We look for the strain along [100] under uniaxial stress that brings the transverse strain of Zr3Hf4C3N4 (I4mm) to -0.454 %, allowing a deviation of 0.040 %. Each run uses PBE in Quantum ESPRESSO. Calculations can only be carried out at the following settings: -2, -1, +1 and +2 %.

The search begins with a run at +1 %, which gives -0.218 %. It is known that a crystal that is stretched in one direction usually shrinks across it. Since the value so far is too high, this points the search toward +2 %, and that setting gives -0.427 %. Since this value lies within the tolerance, no further run is needed.